Among 11 crystals that contain cadmium, a crystal with a density of 7.07 g/cm³, within 0.10 g/cm³, was sought. Candidates were calculated one after another using PBE in VASP 6.6.1. The candidates and their known mean atomic mass were as follows.

| candidate | structure | mean atomic mass (u) |
|---|---|---|
| CdH6 | F-43m | 17 |
| Cd2Se3 | P3m1 | 92 |
| Na2Cd | cubic Laves | 53 |
| Be3Cd | Cu3Au type | 35 |
| Mg3Cd2Te3 | R-3m | 85 |
| Cd2S5 | P1 | 55 |
| CdSe4 | P6/mmm | 86 |
| Cd2BiO2 | P4mm | 93 |
| ZnCd3Se2 | P6/mmm | 93 |
| CdS2 | C2/c | 59 |
| Cd3SeS2 | P6/mmm | 80 |

In earlier results for crystals that contain cadmium, a higher density was mostly found where the mean atomic mass was higher. This trend guided the search. The first calculation, for Be3Cd, gave 5.00 g/cm³. The result was below the target, so the next candidate had a higher mean atomic mass. This was Mg3Cd2Te3 (85 u), which gave 4.30 g/cm³. Against the rule of thumb, the value for Mg3Cd2Te3 lay further from the target, so mean atomic mass was not all that counted. More candidates followed. Since the last result fell short of the target, Cd2BiO2 was tried next, as its mean atomic mass of 93 u was higher. It gave 7.11 g/cm³. This crystal met the tolerance, and the search ended with it. In total, three runs were made.